Task: find which of 15 films that contain rhodium has a maximum atomic spin moment of 2.1 μB, within 0.1 μB. Maximum atomic spin moment calculated one candidate at a time with PBEsol in GPAW.

Known values of density of states near the Fermi level from previous calculations, per candidate:

| candidate | crystal structure | film | DOS within 0.2 eV of the Fermi level (states/eV per atom) |
|---|---|---|---|
| Mn2Fe3Rh5(110) | – | 10 Å, Mn at the surface | 1.03 |
| In2Fe3Rh5(110) | – | 10 Å, In at the surface | 0.72 |
| VRh2Sn(100) | I4/mmm | 6.0 Å | 1.15 |
| Fe2CoRh(110) | Heusler | 6.1 Å | 0.78 |
| Co2PdRh(001) | – | 9 Å, Rh at the surface | 1.26 |
| NiRh2(110) | – | 8 Å, Ni at the surface | 1.69 |
| MnFeRh2(110) | – | 8 Å, Fe at the surface | 1.06 |
| MnRh2Ge(110) | Heusler | 8.5 Å | 0.59 |
| CoRh(11-20) | WC type | 9.2 Å | 1.38 |
| Ni2Rh3(001) | – | 9 Å, Ni at the surface | 1.53 |
| FeRh(110) | CsCl type | 10.5 Å | 0.90 |
| Zr2Fe3Rh5(110) | – | 10 Å, Zr at the surface | 1.03 |
| TiFeRh2(110) | – | 8 Å, Ti at the surface | 1.02 |
| MnRh(110) | CsCl type | 6.3 Å | 1.22 |
| FeRh2(110) | – | 8 Å, Fe at the surface | 1.28 |

The choice of candidates relies on earlier results for films that contain rhodium, in which a higher density of states near the Fermi level has mostly come with a smaller maximum atomic spin moment.

Start with Fe2CoRh(110): 3.0 μB. Too high, so the search moves to a higher density of states near the Fermi level. MnFeRh2(110), with 1.06 states/eV per atom, gives 3.1 μB. Against the heuristic: MnFeRh2(110) is further from the target. Density of states near the Fermi level is not all that counts. Continuing. To bring the value down, a candidate with a higher density of states near the Fermi level was needed. The choice was FeRh2(110), at 1.28 states/eV per atom, and its result was 3.0 μB. Above target. The next candidate, Ni2Rh3(001), has a higher density of states near the Fermi level of 1.53 states/eV per atom and returns 0.7 μB. Linear estimate: density of states near the Fermi level about 1.38 states/eV per atom. Closest remaining candidate CoRh(11-20) (1.38 states/eV per atom): 2.0 μB. Accepted as the crystal looked for. Total: five runs.